# Lattice parameter a of Zr3Fe4Sb2 (P-62m) as a function of pressure

The runs below seek the pressure at which Zr3Fe4Sb2 (P-62m) has a lattice parameter a of 6.54 Å, within 0.01 Å. All of them were carried out with PBEsol in VASP. Because runs are possible only at 0, 1.5, 3, 4.5 and 6 GPa, any setting outside this list lies beyond what the data set can address.

The first run, at 0 GPa, gives 6.57 Å. The result up to here was too high. Given that pressure usually shortens the lattice parameters, the appropriate next setting was 1.5 GPa, and it gave 6.55 Å. This is within the tolerance of the target, so the search ended here after two runs.